GaIn3P4 (Amm2): adjusting the biaxial strain in the (001) plane to obtain a set band gap

The question was at which biaxial strain in the (001) plane GaIn3P4 (Amm2) would have a band gap of 0.488 eV, to within 0.001 eV. Calculations with LDA in CP2K 2026.2 were used to answer it. Runs were possible only at the settings -1.5, -0.75, 0, +0.75 and +1.5 %, so the calculations were limited to these values.

The search began at -0.75 %, with a result of 0.486 eV. The value was below the target. Since one run could not show the direction, a second run was made at +0.75 %, which gave 0.473 eV.

The last step had gone the wrong way, so the next run was made at -1.5 %, on the other side. It gave 0.488 eV. As this was close enough to 0.488 eV, the search was finished.